We want to know at which strain along [001] under uniaxial stress the transverse strain of HfTi7O16 (P1) comes to −0.3 %, allowing a deviation of 0.1 %. Calculations with r2SCAN in VASP 6.6.1 give the answer. Keep in mind that the settings are fixed in advance. Only -2, -1, +1 and +2 % can be used.

A first calculation at +2 % yields −0.7 %. To correct a value that is too low, we use the fact that a crystal that is stretched in one direction usually shrinks across it. This leads to −1 %, and the run gives 0.4 %. Following a straight line through the last two points, the target should lie near +0.9 %. So the next run is at +1 %, the closest setting, and gives −0.4 %. Since this is close enough to −0.3 %, the search is complete.